**Using the biaxial strain in the (001) plane to reach a given volume per atom for AlP (zinc blende)**

At what biaxial strain in the (001) plane does the volume per atom of AlP (zinc blende) reach 20.256 Å³, to within 0.040 Å³? We answer this with calculations using r2SCAN in VASP. Calculations are possible at -2, -1, 0, +1 and +2 %, but not at any setting in between.

The first run, at 0 %, gives 20.486 Å³.
The current value is too high, and stretching a crystal usually gives it more volume. This points towards -1 %, where the result is 20.272 Å³.
The target of 20.256 Å³ is met within the tolerance, and the search ends here.